Finding the biaxial strain in the (001) plane that gives Zn4SiGeSn2N8 (P1) a chosen minimum direct gap

Using PW91 in SIESTA, I searched for the biaxial strain in the (001) plane at which Zn4SiGeSn2N8 (P1) has a minimum direct gap of 1.353 eV, with a tolerance of 0.020 eV. Prior to the calculations reported here, each structure was relaxed with PBE. Because the available runs cover just -3, -2, -1 and 0 %, the question can only be answered to the resolution of these settings.

A first run was made at -2 %, and the result is 1.439 eV. The result is too high, and a second point is needed to know which way to go. At 0 % the value is 1.303 eV. A linear estimate from the last two runs puts the target at roughly -0.7 %, so the next run was at -1 %, the closest setting available. It gives 1.388 eV. Although 1.353 eV falls between the results for the adjacent settings -1 % and 0 %, neither result is within the tolerance, so no suitable setting was found. The best available is -1 %, which gives 1.388 eV. A linear estimate between the two places the target at about -0.6 %.